**K4Ag2BiSb (Amm2): share of K replaced by Cs required for a given density**

Problem: at which share of K replaced by Cs does the density of K4Ag2BiSb (Amm2) reach 4.421 g/cm³, within 0.050 g/cm³? Calculations with PET-MAD-S 1.6 in UPET 0.3.1 answer this. The calculations are restricted to the settings 0, 25, 50, 75 and 100 %.

The search begins at 0 %, where the value is 4.176 g/cm³. The first run lies at a limit of the range, and its result is too low. Only one direction is left. The run at 25 % gives 4.452 g/cm³. With 4.452 g/cm³ at 25 %, the condition is fulfilled after two runs.